Setting the volume per atom of TaNb2N3 (P2_1/m) through the strain along [001] under uniaxial stress

The task was to find, by calculation with PBEsol in VASP, the strain along [001] under uniaxial stress at which TaNb2N3 (P2_1/m) has a volume per atom of 10.45 Å³ within 0.01 Å³. I should say that runs are possible at -2, -1, 0, +1 and +2 % and at nothing in between.

I started at 0 %, which gave 10.51 Å³.

Up to now the value is too high. It is known that stretching a crystal usually gives it more volume. Following that, the search moves on to −2 %, where the result is 10.45 Å³.

That meets the target within the tolerance, so there was no need to go further. In all, the search used two runs.